Search log for Zr2Hf3Se7S3 (P3m1): which biaxial strain in the (0001) plane gives a minimum direct gap of 1.255 eV, with a tolerance of 0.008 eV? Each point is an r2SCAN+D3(BJ) calculation in VASP 6.6.1. Of all possible settings, only -1.5, -0.75, 0, +0.75 and +1.5 % can be used in a run.

The search starts at +0.75 %, which gives 1.369 eV. The value lies above the target. Since one run cannot tell which direction helps, a second is made at −0.75 %, with 1.297 eV. Fitting a straight line to the last pair of runs points to about −1.62 %. At −1.5 %, the nearest setting on offer, the result is 1.255 eV. That is within tolerance, so the search stops here.

Below is the full list of runs, kept in the order in which they were done.

```
strain (%)  minimum direct gap (eV)
0.75                          1.369
−0.75                         1.297
−1.5                          1.255
```